For InCuAg4Sn2 (Pm), we search for the biaxial strain in the (010) plane that gives a mean nearest-neighbour distance of 2.8175 Å within 0.0004 Å, calculating each setting with PET-OMat-S in UPET 0.3.1. Keep in mind that calculations are available only at -3, -2, -1 and 0 %, so the answer has to be one of these settings.

At 0 %, the first calculation yields 2.8200 Å. So far the result is too high. Recall that stretching a crystal usually moves its atoms apart. Following that, we try -1 % next and obtain 2.8176 Å. The target is met within the tolerance, and the search is complete.